# A wanted electron affinity and where to find it among films that contain silicon

Among 11 films that contain silicon, we look for one whose electron affinity equals 3.31 eV to within 0.10 eV. The electron affinity is calculated with r2SCAN in VASP 6.6.1, one candidate after another.

Each candidate's band gap is already available from earlier calculations, and the table below sets these values out.

```
candidate       crystal structure              film  band gap (eV)
SiGe(10-10)              wurtzite  13.5 Å, H-capped          0.928
SiC(11-20)               wurtzite   6.2 Å, H-capped          3.839
LiSi2N3(110)               Cmc2_1             9.2 Å          4.166
SiSn(100)                    Imm2   4.2 Å, H-capped          2.095
Ge2SiN4(010)               P2_1/m             7.6 Å          1.319
CaLi2SiO4(100)              I-42m             5.0 Å          4.037
Si5Ge(100)                   Imm2   5.8 Å, H-capped          1.696
Si2N2O(010)                Cmc2_1             5.5 Å          3.159
SiGeSn(11-20)                P3m1   4.2 Å, H-capped          2.160
Cu2SiTe3(100)                Imm2             4.2 Å          0.883
NbSi3C4(11-20)                R3m             6.3 Å          0.449
```

Our choice is guided by earlier results for films that contain silicon, in which a larger band gap mostly went along with a smaller electron affinity.

The first candidate is NbSi3C4(11-20), and the calculation gives an electron affinity of 4.19 eV. As the last result is too high, we pick Si5Ge(100), whose band gap of 1.696 eV is larger, and find 3.26 eV. That falls within the tolerance, so the search ends here with this crystal after two runs.